TiO2 (I4_1/amd) and the strain along [001] under uniaxial stress needed for a target density

To find where the density of TiO2 (I4_1/amd) comes to 3.958 g/cm³, within 0.006 g/cm³, we vary the strain along [001] under uniaxial stress and calculate each setting with Buckingham in LAMMPS 22 Jul 2025. Only the settings -2.4, -1.2, 0, +1.2 and +2.4 % are available for calculation.

The search opens at +1.2 % with a result of 3.872 g/cm³.

The value so far is too low. Since stretching a crystal usually lowers its density, the next run moves to -1.2 %, which gives 3.929 g/cm³.

Drawing a straight line through the two latest points puts the target near -2.4 %. At -2.4 %, the nearest setting we can use, the value is 3.960 g/cm³.

This one is within the tolerance, and the search finishes.